At which pressure does the mean nearest-neighbour distance of CoNi2RuSi8 (R-3m) come to 2.2826 Å, within 0.0020 Å? We answered this with HSE06 calculations in the unnamed code. Only 0, 3, 6, 9 and 12 GPa are available as settings for the runs.

The first run, at 0 GPa, gives 2.3168 Å. It is known that pressure usually brings the atoms closer together. The result so far was too high, so the next setting was 6 GPa. This gave 2.2929 Å. A straight line through the last two runs points to about 8.6 GPa. The run at 9 GPa, the nearest setting, gives 2.2822 Å. This is within the tolerance, and the search ends.